**Screening crystals that contain aluminium for a target band gap**

Which of 8 crystals that contain aluminium has a band gap of 0.75 eV, within 0.07 eV? The band gap is calculated with PBEsol in Quantum ESPRESSO, one candidate at a time. The candidates and their known mean atomic mass:

```
candidate  structure  mean atomic mass (u)
AlSb3P4        P-4m2                    65
YAl2GaN4        Pmmm                    34
AlInB2N4         R3m                    27
AlGa5Bi6        P3m1                   136
AlGa2BP3N         Pm                    36
Al4SbAsP2         Cm                    46
Ta3AlC4         Cmmm                    77
AlO             Immm                    21
```

The mean atomic mass serves as a guide here, since earlier results for crystals that contain aluminium show that a higher mean atomic mass mostly comes with a smaller band gap.

The calculation for AlO, the first candidate, yields 1.80 eV. The value exceeds the target, so the next candidate has a higher mean atomic mass. Ta3AlC4, at 77 u, gives 0.00 eV. The linear estimate is a mean atomic mass of about 54 u. Of the remaining candidates, Al4SbAsP2 comes closest with 46 u, and it gives 0.75 eV. This is the crystal that was looked for. Total: three runs.